Which of 8 crystals of space group Imm2 has a transverse speed of sound of 2.20 km/s, to within 0.05 km/s? The transverse speed of sound is obtained candidate by candidate from PET-MAD-S 1.6+D3(BJ) calculations in UPET. The following table gives the known mean atomic mass of every candidate.

\begin{tabular}{lr}
\hline
candidate & mean atomic mass (u) \\
\hline
In5As3P2 & 86 \\
TaNbBi2 & 173 \\
Ga3SbAsP & 73 \\
In3AsP2 & 80 \\
TaNbP2 & 84 \\
In3SbAsP & 95 \\
Y2Sc3In2N7 & 46 \\
Al3SbAsP & 51 \\
\hline
\end{tabular}

Earlier calculations on crystals of space group Imm2 indicate that mean atomic mass and transverse speed of sound mostly move in opposite directions: a higher mean atomic mass usually accompanies a lower transverse speed of sound. The candidates are chosen accordingly.

1. The search begins with In3AsP2, whose transverse speed of sound comes out as 2.33 km/s.
2. This is too high, so a crystal with a higher mean atomic mass is taken next: In5As3P2, whose mean atomic mass is 86 u. It gives 2.22 km/s.

This crystal thus meets the target of 2.20 km/s within the tolerance and ends the search after two runs.